Exercise: which of 10 crystals that contain tellurium has a band gap of 0.61 eV, within 0.10 eV? The band gap is calculated one candidate at a time with revPBE0 in VASP 6.6.1. The crystal structures were relaxed beforehand with r2SCAN.

The mean atomic mass is already known for each candidate:

```
candidate           mean atomic mass (u)
GaAgHg2Te4 (I-42m)                136.15
MgTe (wurtzite)                    75.95
CdHgTeSe (Pmm2)                   129.89
BeCdTeSe (Pmm2)                    82.00
MgHg3Te4 (P-43m)                  142.06
MgHgTe2 (P-4m2)                   120.02
HgTe (zinc blende)                164.09
Mg3HgTe4 (P-43m)                   97.99
MgTe (zinc blende)                 75.95
ZnCdTeSe (Pmm2)                    96.09
```

In earlier results for crystals that contain tellurium, crystals with a higher mean atomic mass mostly have a smaller band gap. This rule, which applies to crystals that contain tellurium, directs the search. A first calculation, for GaAgHg2Te4, yields a band gap of 1.18 eV. This result is too high. A crystal with a higher mean atomic mass is tried next. That is MgHg3Te4, with a mean atomic mass of 142.06 u. It gives 1.40 eV. Contrary to the expected trend, MgHg3Te4 lies further from the target. The mean atomic mass alone does not decide the outcome, and we proceed. To bring the value down toward the target, we take HgTe, with a higher mean atomic mass of 164.09 u. Its result is 0.65 eV. This is the required crystal. The search took three runs.